## Search over biaxial strain in the (001) plane for a set density in VH2 (fluorite)

Target: a density of 4.90 g/cm³ for VH2 (fluorite), within 0.01 g/cm³. The setting varied is biaxial strain in the (001) plane, and each run uses PBEsol in the unnamed code. Calculations are restricted to -1.5, -1, -0.5 and 0 %, with no values in between.

The search starts at 0 %, which gives 4.87 g/cm³.

So far the value is too low. It is known that stretching a crystal usually lowers its density. Accordingly, -1 % is tried next and gives 4.93 g/cm³.

A linear estimate from the last two runs puts the target near -0.50 %. The closest setting available, -0.5 %, gives 4.90 g/cm³.

That meets the target of 4.90 g/cm³ within the tolerance, and the search stops after three runs.